For ZrTiTa2Si4 (Pmmm) I look for the pressure that brings the density to 8.23 g/cm³, give or take 0.02 g/cm³, using PBEsol in Quantum ESPRESSO. The settings available to me are 0, 1.5, 3, 4.5 and 6 GPa, and no others.

First run at 0 GPa: 8.16 g/cm³.

Pressure raises the density. With the current value too low, that points me to 1.5 GPa, and the run there gives 8.24 g/cm³.

That is within the tolerance, so I stop here after two runs.

From interpolation between the runs, 8.23 g/cm³ itself would fall at about 1.31 GPa.